### Setting biaxial strain in the (110) plane to reach a chosen strain normal to the plane in Zr3TiO8 (I-42m)

At which biaxial strain in the (110) plane does the strain normal to the plane of Zr3TiO8 (I-42m) reach 2.513 %, within 0.300 %? This is determined here through PBEsol calculations in VASP. Calculations are available only at the following settings: -2, -1, +1 and +2 %.

The run at +1 % returns -1.395 %. At this stage the result is too low. It is known that a crystal that is stretched in a plane usually gets thinner across it. The search therefore moves to -2 %, where the value is 2.597 %. The value is sufficiently close to the target of 2.513 %, and the search is complete after two runs.